# Which of the films that contain scandium has the band gap we are after?

Here we search for a band gap of 1.08 eV, within 0.08 eV, among 10 films that contain scandium. Candidates are calculated one at a time with PBEsol in the unnamed code.

We start from the mean nearest-neighbour distance of each candidate, which earlier calculations provide. The values are collected below.

| candidate | crystal structure | film | mean nearest-neighbour distance (Å) |
|---|---|---|---|
| Th3ScSi2Ge2(010) | – | 12 Å, Sc at the surface | 2.8078 |
| La3Sc2Pt10Si5Ge5(010) | – | 11 Å, Sc at the surface | 2.5368 |
| YSc2N3(001) | Immm | 14.7 Å | 2.1961 |
| AcLaSc2(111) | – | 9 Å, Sc at the surface | 3.3779 |
| Sc2GaInN4(010) | P2_1/m | 6.3 Å | 2.0086 |
| ScAl2InN4(11-20) | P3m1 | 8.3 Å | 1.9309 |
| La2ScInO6(010) | P2_1/c | 5.9 Å | 2.0977 |
| Sc2AlSi2(100) | P4/mbm | 9.8 Å | 2.5428 |
| ScAl2B3N6(11-20) | – | 8 Å, Sc at the surface | 1.6106 |
| Sc3In2N5(110) | C2/m | 9.1 Å | 2.1113 |

To choose the next candidate, we use a trend seen in earlier results for films that contain scandium: those with a larger mean nearest-neighbour distance mostly have a smaller band gap. We start with YSc2N3(001). Its band gap is 0.00 eV. That is too low, so the next candidate should have a smaller mean nearest-neighbour distance: ScAl2B3N6(11-20), with 1.6106 Å. It gives 1.92 eV. Drawing a straight line through the last two points, we expect the target at a mean nearest-neighbour distance of about 1.8668 Å. We pick ScAl2InN4(11-20), whose mean nearest-neighbour distance of 1.9309 Å is nearest, and get 1.44 eV. The last two results, joined by a straight line, point to a mean nearest-neighbour distance of about 2.1711 Å. Among those left, Sc3In2N5(110) is closest at 2.1113 Å. It gives 0.74 eV. A linear estimate gives a mean nearest-neighbour distance of about 2.0237 Å for the target. The nearest remaining candidate is Sc2GaInN4(010) (2.0086 Å), which gives 0.78 eV. This is where the search stops without a match. Going by the results so far and the rule we used to pick candidates, the crystal we want should have a mean nearest-neighbour distance between 1.9309 Å and 2.0086 Å. None of the untried candidates falls in that window. The closest we got was Sc2GaInN4(010), with 0.78 eV.